This search looks for the biaxial strain in the (0001) plane that brings the density of states near the Fermi level of Ti2PBr (P-6m2) to 0.80 states/eV per atom within 0.01 states/eV per atom. All runs use AM05 in ABINIT. All structures come from an earlier relaxation with PBE. For now, the runs are limited to the settings -1, 0, +1 and +2 %.

The search begins at 0 %, which gives 0.61 states/eV per atom.

That is too low, and one run does not show which way to go, so a second run follows at +2 %. It gives 0.80 states/eV per atom. This lies within the tolerance, so the search ends here.